## Worked exercise: setting the density of NiB (Cmcm) through the strain along [001] under uniaxial stress

We wanted to find the strain along [001] under uniaxial stress at which the density of NiB (Cmcm) came to 7.342 g/cm³, within 0.004 g/cm³, and answered this with PET-MAD-S 1.6 calculations in UPET 0.3.1. Runs could be carried out only at -1.5, -0.75, 0, +0.75 and +1.5 %, so the search was restricted to these settings.

A first run was made at 0 %. It gave 7.318 g/cm³. At this stage the value was too low. It is known that stretching a crystal usually lowers its density. The search therefore continued with −1.5 %, and the result was 7.363 g/cm³. According to a straight line through the two latest points, the target lay near −0.80 %. A run at −0.75 %, as close to this as possible, gave 7.341 g/cm³. The value was within the tolerance of the target, which ended the search.